Which of 8 crystals of space group Pccn has a minimum direct gap of 3.137 eV, within 0.100 eV? The minimum direct gap is calculated with PBEsol in VASP 6.6.1, one candidate at a time.

For each candidate, the mean nearest-neighbour distance is available from earlier calculations, as listed here.

| candidate | mean nearest-neighbour distance (Å) |
|---|---|
| CO2 | 1.3651 |
| Y2O3 | 2.1959 |
| SiO2 | 1.6159 |
| SnO2 | 1.9546 |
| GeO2 | 1.7314 |
| P2O3 | 1.6432 |
| Bi2O3 | 2.1294 |
| As2O3 | 1.8393 |

We can be guided by a trend seen before in crystals of space group Pccn: those with a larger mean nearest-neighbour distance mostly have a smaller minimum direct gap.

A calculation for As2O3 comes first and yields 2.858 eV.

This is too low, so we turn to a crystal with a smaller mean nearest-neighbour distance: GeO2, with 1.7314 Å. It gives 3.226 eV.

This crystal meets the requirement, and we stop here after two runs.